Goal: the biaxial strain in the (0001) plane that brings the mean nearest-neighbour distance of Ga2AsP (P3m1) to 2.4084 Å, within 0.0030 Å. Each run is a calculation with PBEsol in VASP 6.6.1. For reference, the settings that can be run are -3, -1.5, 0, +1.5 and +3 %. Values in between cannot be computed directly.

I start at 0 %, which gives 2.3816 Å.

The value so far is too low. Since stretching a crystal usually moves its atoms apart, the next run moves to +3 %, which gives 2.4103 Å. This lies within the tolerance of the target, so the search ends here.